The aim is the biaxial strain in the (0001) plane at which MgI2 (CdI2 type) has an in-plane stress of 0.4 GPa (tolerance 0.1 GPa). Runs were done with rVV10 in the unnamed code. Only -1.6, -0.8, +0.8 and +1.6 % can be run, and nothing in between.

Starting at +1.6 % gives 0.8 GPa.

The value so far is too high. Since more stretching needs more tensile stress, the next setting to try is +0.8 %, which gives 0.4 GPa. That is within the tolerance of the target, so the search stops here after two runs.